## Using strain along [111] under uniaxial stress to adjust the transverse strain of ZnS (zinc blende)

The question is this. At which strain along [111] under uniaxial stress does the transverse strain of ZnS (zinc blende) reach -0.43 %, within 0.05 %? We answer it with calculations using MACE-MPA-0 in MACE. The choice is restricted. Runs are possible at -2, -1, +1 and +2 %, and not at values in between.

At +1 %, the starting point, the value comes out as -0.22 %.

Here the result is too high. Since a crystal that is stretched in one direction usually shrinks across it, we can tell where to look rather than guess. The next run uses +2 %, and it yields -0.43 %. That value is near enough to the target, so we stop after two runs.